Sought here is the strain along [11-20] under uniaxial stress that gives CaCN2 (R-3m) a maximum zone-centre phonon frequency without LO shift of 2046.43 cm⁻¹ within 0.60 cm⁻¹. The values come from PBE in VASP. Sampling is restricted to -2.4, -1.2, 0, +1.2 and +2.4 %, with nothing in between.

A first calculation at +2.4 % returns 2043.60 cm⁻¹. A first run at the outermost setting fell short, giving a value that was too low. Settings on the opposite side are all that remain. At +1.2 %, the result is 2046.60 cm⁻¹. This falls within the tolerance, so the search for 2046.43 cm⁻¹ ends with two runs. Exactly 2046.43 cm⁻¹ would correspond, by interpolation, to about +1.27 %.